The aim is to establish the biaxial strain in the (0001) plane for which the mean nearest-neighbour distance of LiScS2 (R-3m) lies within 0.0020 Å of 2.5492 Å. To this end, runs at several settings were made with PBEsol in the unnamed code. Only the settings -3, -2, -1 and 0 % are accessible to calculation.

At 0 %, the starting point, the result is 2.5718 Å. The value obtained so far is too high. Since stretching a crystal usually moves its atoms apart, the next run is made at -2 %, which gives 2.5505 Å. The deviation from the target is within the tolerance, and the search ends here.